In this example, runs with PBE+D3(BJ) in VASP are made at different settings of strain along [010] under uniaxial stress until the minimum optical phonon frequency of TiS3 (P2_1/m) lies within 0.70 cm⁻¹ of 72.82 cm⁻¹. For this question, the available settings are 0, +1.5, +3 and +4.5 % only.

Starting at 0 %, the calculation gives 77.92 cm⁻¹. An extreme setting was used first, and the value it produced is above the target. Because no setting lies further out, the search proceeds inward to +1.5 %, which gives 77.25 cm⁻¹. The change was in the right direction but too small. Going on to +3 % gives 72.94 cm⁻¹. This is within the tolerance, so the search ends.

For reference, the runs described so far are listed below in chronological order.

```
strain (%)  min. optical phonon at Γ (cm⁻¹)
0                                     77.92
1.5                                   77.25
3                                     72.94
```